Among 11 crystals that contain silicon, a crystal is sought with a density of 9.706 g/cm³, within a tolerance of 0.200 g/cm³. The density of each candidate is calculated in turn with PBEsol, using VASP.

The mean atomic mass of each candidate, already known, is listed in the following table.

```
candidate          mean atomic mass (u)
IrSi (wurtzite)                  110.15
Ti3SiC4 (P-43m)                   27.47
Nb4AlSiN2 (P-6m2)                 56.84
Si4Ge7Sn5 (P3m1)                  75.89
SiGe3Sn2 (Imm2)                   80.57
Ni3PtSi4 (P4/mmm)                 60.44
NiPdPtSi6 (Imm2)                  58.74
HfSi2Ge3N8 (C2)                   40.33
Si2GePbO8 (C2)                    38.67
Si3SnC4 (R3m)                     31.38
HfTa3Si4 (Pm)                    104.21
```

In earlier results for crystals that contain silicon, the mean atomic mass and the density mostly rise together, those with a higher mean atomic mass having a higher density. This serves as a guide to the choice.

1. The first calculation, for SiGe3Sn2, gives a density of 5.142 g/cm³.
2. Since the value falls short of the target, the next candidate should have a higher mean atomic mass. The choice falls on IrSi (110.15 u), which gives 9.757 g/cm³.

This crystal is therefore the one sought, and the search ends.